Candidates from a set of 10 crystals of space group I4/mmm that contain chlorine are calculated one at a time with HSE06 in VASP, until one shows a band gap of 4.52 eV within 0.09 eV. Before these calculations, the crystal structures are relaxed with PBEsol. The table below lists the mean atomic mass of each candidate, which is known beforehand.

| candidate | mean atomic mass (u) |
|---|---|
| Rb2SnBr4Cl2 | 75.57 |
| Rb2CdCl4 | 60.74 |
| Li3ICl2 | 36.44 |
| Cs2AlInBr2Cl4 | 70.92 |
| Cs2SnBr4Cl2 | 86.12 |
| Ag2SnBr4Cl2 | 80.55 |
| Cs2InAgBr2Cl4 | 79.01 |
| Cs2AgBiCl6 | 79.54 |
| Li2SnBr4Cl2 | 58.12 |
| Cs2AlInBr4Cl2 | 79.81 |

Among crystals of space group I4/mmm that contain chlorine, a higher mean atomic mass mostly goes with a smaller band gap in earlier results. We use this trend to choose the next candidate.

We start with Ag2SnBr4Cl2, whose band gap comes out at 2.27 eV. Since the result is too low, the next candidate has a lower mean atomic mass. For Li2SnBr4Cl2 (58.12 u), we obtain 2.60 eV. This is too low, so we turn to a crystal with a lower mean atomic mass: Li3ICl2, with 36.44 u, gives 5.69 eV. Search terminated without result. From the results so far and the search rule, the sought crystal should have a mean atomic mass between 36.44 u and 58.12 u. None of the untried candidates falls in this interval. Closest value obtained: 5.69 eV, for Li3ICl2.